Using PBE in VASP, we look for a crystal with an effective hole mass of 0.991 mₑ, within 0.040 mₑ, among 11 crystals of space group R3m. The candidates are calculated one by one.

Earlier calculations give the minimum direct gap of each candidate, listed in the table below.

| candidate | minimum direct gap (eV) |
|---|---|
| Al3Ga2As5 | 0.861 |
| SrCaPt3O8 | 0.876 |
| ScAuSeS | 1.143 |
| CdZnS2 | 1.267 |
| ScAlSb2 | 1.237 |
| Ca2MgZn2O5 | 1.468 |
| RbAgIBr | 2.170 |
| Al3GaInAs5 | 0.333 |
| MgCdTeS | 0.763 |
| MgZn3HgSe5 | 0.308 |
| Mg2ZnCdO4 | 1.359 |

Earlier results tell us something useful here: among crystals of space group R3m, the effective hole mass is mostly larger when the minimum direct gap is larger. The choice of candidates follows this trend.

Starting with ScAlSb2, we get an effective hole mass of 0.368 mₑ. The result is below the target. We therefore pick a crystal with a larger minimum direct gap, Ca2MgZn2O5 (1.468 eV), and get 0.982 mₑ. We are within the tolerance now, so the search stops here with this crystal after two runs.